I looked for a crystal among 15 crystals that contain germanium with a volume per atom of 34.590 Å³, give or take 0.700 Å³. Each candidate was calculated in turn with r2SCAN+rVV10 in the unnamed code.

The candidates, with their known mean atomic mass:

| candidate | mean atomic mass (u) |
|---|---|
| Ni3Ge (Cu3Au type) | 62 |
| GeTe (R3m) | 100 |
| GeSb2Se4 (R3m) | 90 |
| MnNi4Ge3 (Im-3m) | 63 |
| Ge3SnTe2Se2 (Pm) | 94 |
| ZrGeTe (P4/nmm) | 97 |
| Sc2SiGeO7 (Cm) | 28 |
| Ge2Te (P2_1/m) | 91 |
| HfGeO4 (I4_1/a) | 53 |
| Ge3I5Br (P3m1) | 104 |
| HfNiGe (half-Heusler) | 103 |
| HfTi2GeS8 (Pmm2) | 50 |
| MgGe3Sn2O6 (Pmm2) | 48 |
| FeCo3Ge (Cmcm) | 61 |
| Sc2GeTe3Se (Imm2) | 89 |

Among crystals that contain germanium, a higher mean atomic mass has mostly gone with a larger volume per atom in earlier results, so I let that guide which candidate to try.

1. I began with HfNiGe and got 16.266 Å³.
2. To bring the value up I chose Ge3I5Br, with a higher mean atomic mass (104 u). It gives 34.561 Å³.

This is the crystal I was looking for, so the search ends here.